We want to know the strain along [100] under uniaxial stress at which AlInCu2O4 (C2/m) has a band gap of 1.040 eV, to within 0.005 eV. The runs below were done with LDA in FLEUR. The structures used here are not relaxed with the same method. They were relaxed earlier with PBEsol. Calculations are available only at the following settings: -1, -0.5, 0, +0.5 and +1 %.

We start at 0 %, which gives 0.991 eV. Too low. Since one point says nothing about the direction, we make a second run at +0.5 %, which gives 0.965 eV. A straight line through the last two runs reaches the target at about -0.94 %. The nearest setting available is -1 %, which gives 1.042 eV. The result lies within the tolerance, and no further runs are needed.

For reference, all of these runs are collected in the following table, in the order they were carried out.

| strain (%) | band gap (eV) |
|---|---|
| 0 | 0.991 |
| 0.5 | 0.965 |
| -1 | 1.042 |